A search was undertaken among 10 crystals that contain arsenic for a basal-plane product of resistivity and mean free path of 16.9 ×10⁻¹⁶ Ω m², within 1.0 ×10⁻¹⁶ Ω m². Candidates are treated individually, with PBE in VASP.

The candidates and their volumes per atom, as known from earlier calculations, are summarised below.

```
candidate          volume per atom (Å³)
CaPd2As2 (I4/mmm)                  19.5
Al2AsP (R-3m)                      17.5
VWAsC (R3m)                        12.9
Ga2BiAs (R3m)                      28.5
NbAs (NiAs type)                   17.7
BaPd2As2 (I4/mmm)                  21.9
In2AsN (R3m)                       22.2
In3AsN2 (P3m1)                     20.0
SrRu2As2 (I4/mmm)                  20.1
VAs (NiAs type)                    15.3
```

Within crystals that contain arsenic, earlier results suggest that the basal-plane product of resistivity and mean free path is mostly larger where the volume per atom is larger. The candidates are chosen with this in mind. The search started from Ga2BiAs, for which the calculated basal-plane product of resistivity and mean free path is 79.0 ×10⁻¹⁶ Ω m². Because the result is too high, a candidate with a smaller volume per atom followed, namely VAs with 15.3 Å³. The calculated value is 16.9 ×10⁻¹⁶ Ω m². As this agrees with the target of 16.9 ×10⁻¹⁶ Ω m², the crystal in question is the one sought, found after two runs.